Using MACE-MPA-0 in MACE, the density was computed candidate by candidate to find, among 13 crystals that contain bismuth, one at 5.431 g/cm³ within 0.200 g/cm³.

The mean atomic mass, already known for every candidate, is listed in the following table.

```
candidate         structure  mean atomic mass (u)
GdNiBi         half-Heusler                141.64
NaLiHf4Bi2O12            Pm                 67.69
NbSn2BiO6              Amm2                 63.53
YBiTeO2                I4mm                 91.50
Sc6AlBiN8              Pmm2                 38.61
ScAl2BiO6               R32                 40.39
CsLi6BiO6              R-3m                 34.25
Pt3Bi2Se2             I2_13                165.88
NaNb2BiO6              P4mm                 51.38
Ba3Ca2Bi3             P-4m2                139.89
Co3Bi2S2               C2/m                 94.13
BaSrScBiO6               R3                 57.49
TaSn2BiO6               R-3                 72.33
```

Previous results on crystals that contain bismuth showed the mean atomic mass and the density mostly rising together, those with a higher mean atomic mass having a higher density. This guided the search.

1. The search started with Pt3Bi2Se2 and obtained 11.802 g/cm³.
2. As the result was too high, CsLi6BiO6 followed, with a lower mean atomic mass of 34.25 u. It gave 4.824 g/cm³.
3. Drawing a straight line through the last two results gave an estimated mean atomic mass of about 45.70 u. The closest remaining candidate was ScAl2BiO6, with 40.39 u, which gave 6.404 g/cm³.
4. Since the value exceeded the target, the next candidate was chosen with a lower mean atomic mass. The calculation for Sc6AlBiN8 (38.61 u) yielded 5.438 g/cm³.

The result met the target of 5.431 g/cm³ within the tolerance, and this crystal was taken as the one sought.